# Screening crystals of space group Amm2 for a given value of density

This section searches 13 crystals of space group Amm2 for one whose density is 6.837 g/cm³, within 0.300 g/cm³. Each candidate is calculated in turn with r2SCAN in VASP.

Each candidate's mean atomic mass is known beforehand and is shown in the following table.

| candidate | mean atomic mass (u) |
|---|---|
| TaWMo2N4 | 76.59 |
| NaLiNb2Se6 | 68.96 |
| Ca8BiSb3O2 | 66.21 |
| NbAlPb2O6 | 63.03 |
| CaHf2PbO6 | 70.03 |
| CdHg3TeSeS2 | 123.11 |
| Pb4Bi2PN | 161.47 |
| B4SbP3 | 32.24 |
| ZrTi2VSi8 | 38.55 |
| K4Ag2AsP | 59.75 |
| Al8SiCS2N4 | 23.51 |
| GaIn5N6 | 60.66 |
| AlGaIn6S8 | 65.13 |

In earlier results for crystals of space group Amm2, a higher density is mostly found together with a higher mean atomic mass. This helps in picking the next candidate.

1. For the first candidate, NaLiNb2Se6, the calculated density is 3.328 g/cm³.
2. With the value too low, a candidate with a higher mean atomic mass follows. CdHg3TeSeS2, whose mean atomic mass is 123.11 u, gives 7.015 g/cm³.

This crystal is the one that was looked for, and the search ends after two runs.